The question addressed here is which biaxial strain in the (001) plane brings the mean nearest-neighbour distance of Al4Sb3P (P-43m) to 2.485 Å, to within 0.001 Å, and it is answered by a series of PET-OMat-S+D3(BJ) calculations with UPET 0.3.1. The setup permits computations at -3, -2, -1 and 0 %, and no further settings are included in the series.

We begin at 0 %, where the calculation yields 2.509 Å.

As the current result is too high and stretching a crystal usually moves its atoms apart, the search continues on the side this indicates, with -1 %. That run gives 2.501 Å.

Drawing a straight line through the two most recent results, we estimate that the target is reached near -3.0 %. We therefore run at -3 %, the closest available setting, and obtain 2.485 Å.

With this value inside the tolerance, the search is complete after three runs.